This record follows a search for the biaxial strain in the (11-20) plane that brings the in-plane stress of GaIn3Se4 (P3m1) to -0.474 GPa, within 0.060 GPa. All runs used PBE+D3(BJ) in VASP 6.6.1. Results can be looked up for the settings -1, -0.5, +0.5 and +1 %, but not for any intermediate setting.

The first run, at -0.5 %, gives -0.289 GPa. Given that the value is too high and that more stretching needs more tensile stress, the appropriate next setting is -1 %. It yields -0.590 GPa. The target of -0.474 GPa lies between the results for -1 % and -0.5 %, two neighbouring settings, and neither comes close enough. The best available is -1 % at -0.590 GPa. Interpolating linearly between them puts the target at roughly -0.81 %.